Which of these 8 crystals that contain barium reaches a transverse speed of sound of 3.21 km/s within 0.09 km/s? Running them in turn with RPBE in SIESTA. Below is the volume per atom for every candidate, taken from earlier calculations.

```
candidate           volume per atom (Å³)
Ba2TaAlO6 (Fm-3m)                   13.3
Ba2AgAuBi2 (P-3m1)                  35.4
BaSrHfTiO6 (F-43m)                  13.9
BaAuBi (P6_3/mmc)                   35.1
Ba2AgAuBi2 (P-6m2)                  35.4
Ba2Hf2S3O3 (Fmmm)                   20.3
Ba2NbAlO6 (Fm-3m)                   13.3
BaAgBi (P6_3/mmc)                   35.7
```

For crystals that contain barium, a larger volume per atom mostly goes with a lower transverse speed of sound. That is from earlier results. We use it to pick the next candidate. BaSrHfTiO6 first. Result: 3.84 km/s. Over target, so larger volume per atom next. Candidate Ba2Hf2S3O3, volume per atom 20.3 Å³. Result: 3.17 km/s. The crystal we looked for is found. The search ends.